Tuning the in-plane stress of Al3CuIrMo3 (P3m1) by biaxial strain in the (0001) plane

At which biaxial strain in the (0001) plane does the in-plane stress of Al3CuIrMo3 (P3m1) reach -3.7 GPa, within 0.6 GPa? Calculations with PET-MAD-S 1.6 in UPET 0.3.1 answer this. Calculations can be done for -2, -1, +1 and +2 % and for no other setting.

At +1 %, the first run yields 3.1 GPa. So far the result is too high. Since more stretching needs more tensile stress, the next run uses -2 %. The result is -6.8 GPa. A straight line through the last two runs reaches the target at about -1.1 %. The nearest available setting is -1 %. It gives -3.3 GPa. This result meets the target. The search stops after three runs.

The table gives each run in the sequence in which it was done.

| strain (%) | in-plane stress (GPa) |
|---|---|
| 1 | 3.1 |
| -2 | -6.8 |
| -1 | -3.3 |